Finding the strain along [001] under uniaxial stress that gives AlTlF4 (P4/mmm) a chosen volume per atom

For AlTlF4 (P4/mmm), the task is to find the strain along [001] under uniaxial stress at which the volume per atom equals 14.14 Å³ to within 0.02 Å³. The runs below are PBEsol calculations done in VASP. Keep in mind that the settings are fixed in advance. Only -1.5, 0, +1.5 and +3 % can be used.

As a starting point, we take 0 %. The result is 14.00 Å³. At this point the value is too low. It is known that stretching a crystal usually gives it more volume, so the search moves to +3 %. The result there is 14.30 Å³. If we draw a straight line through the last two results, it meets the target at roughly +1.4 %. We use the closest setting, +1.5 %, and obtain 14.15 Å³. This meets the tolerance, and the search finishes.